## Band gap as a selection criterion for crystals of space group P3m1 that contain phosphorus

From a set of 11 crystals of space group P3m1 that contain phosphorus, a crystal with a band gap of 1.502 eV is sought, with a tolerance of 0.060 eV. The band gap is computed for one candidate at a time using PBE+D3(BJ) in GPAW 26.7.0. All calculations were performed on structures that had been relaxed beforehand with PBEsol. The table below gives the known mean atomic mass of every candidate.

```
candidate  mean atomic mass (u)
SrZn2SbP                     74
Al3As2P                      44
Ga3SbAsP                     73
GaBiAsP                      96
Al4GaInP6                    40
GaSbAsP                      74
In3AsP2                      80
Al5GaP6                      33
Al2GaAs2P                    51
CdSnP2                       73
GaAlP2                       40
```

For crystals of space group P3m1 that contain phosphorus, previous results indicate that the band gap is mostly smaller where the mean atomic mass is higher. The next candidate is chosen on this basis.

The first calculation is carried out for GaSbAsP and yields a band gap of 0.000 eV. This is too low, so a crystal with a lower mean atomic mass is chosen next: Al5GaP6, with a mean atomic mass of 33 u. It gives 1.532 eV. The value agrees with the target of 1.502 eV within the tolerance, so this crystal is the one being looked for.